**Screening crystals that contain indium by their effective hole mass**

The task is to find, among 12 crystals that contain indium, a crystal whose effective hole mass is 2.1 mₑ, allowing a deviation of 0.1 mₑ. We calculate the candidates one after another with PBE in the unnamed code. We start from earlier calculations, which provide the band gap of each candidate. The following table summarizes them.

| candidate | band gap (eV) |
|---|---|
| Ga3InO6 (R3) | 1.9 |
| ScInO3 (R3c) | 2.7 |
| Al4In4SbAs3P4 (R3m) | 0.7 |
| ScAl2InO6 (R3) | 3.4 |
| ScInN2 (Fd-3m) | 1.6 |
| Ga5InN6 (P3m1) | 0.7 |
| Al2GaIn3As3P3 (P31m) | 0.4 |
| AlGa3In3BN8 (Cm) | 0.7 |
| Y2Al2GaInN6 (P1) | 2.3 |
| Y2Sc2InN5 (C2/m) | 0.8 |
| Al5Ga4In3As12 (P1) | 0.6 |
| Al3GaIn4S12 (R3) | 0.9 |

It helps to know a trend seen in earlier results for crystals that contain indium: a larger band gap usually comes with a larger effective hole mass. We rely on this trend when picking candidates.

To begin with, we calculate Al2GaIn3As3P3 and find an effective hole mass of 0.1 mₑ. The result lies below the target. We therefore turn to ScInO3, which has a larger band gap of 2.7 eV, and obtain 1.8 mₑ. A straight line through the last two results places the target at a band gap of about 3.1 eV. Of the remaining candidates, ScAl2InO6 comes nearest, with 3.4 eV, and it gives 2.1 mₑ. This crystal therefore meets the target of 2.1 mₑ, and the search is complete. It took three runs.